The question is which of 12 crystals that contain oxygen has a density of 7.9 g/cm³, within 0.2 g/cm³. The density is calculated for one candidate at a time with CHGNet 0.3.0+D3(BJ) in the chgnet package. Known values of mean atomic mass for all candidates are given in the following table.

```
candidate   structure  mean atomic mass (u)
Hf3SnO8          P3m1                 65.18
HfTi3O8          C2/m                 37.51
ScHO2          Cmc2_1                 19.49
In2O3             R-3                 55.53
LaSb5O12         R-3m                 52.21
TaBiO4       I4_1/amd                 75.65
AlInO3           Imma                 37.96
SnO2         I4_1/amd                 50.24
TiO2            Fd-3m                 26.62
Si3GeSeN4O         P1                 30.79
AlPO4          P3_121                 20.33
HfGe3O8          P2/m                 43.70
```

For crystals that contain oxygen, earlier results indicate that the density is mostly higher when the mean atomic mass is higher. This trend was applied when selecting candidates. For AlInO3, the first candidate, a density of 6.2 g/cm³ is calculated. Since the value is too low, a higher mean atomic mass is looked for. LaSb5O12 (52.21 u) is chosen and gives 6.2 g/cm³. With the result below the target, Hf3SnO8 is calculated next, as its mean atomic mass of 65.18 u is higher. This yields 3.6 g/cm³. The rule of thumb is not followed by Hf3SnO8, whose result lies further from the target. Other factors than the mean atomic mass must play a part, and the search is continued. Since the value is too low, a higher mean atomic mass is looked for. TaBiO4 (75.65 u) is chosen and gives 8.0 g/cm³. This crystal matches the target of 7.9 g/cm³ within the tolerance and is taken as the result of the search.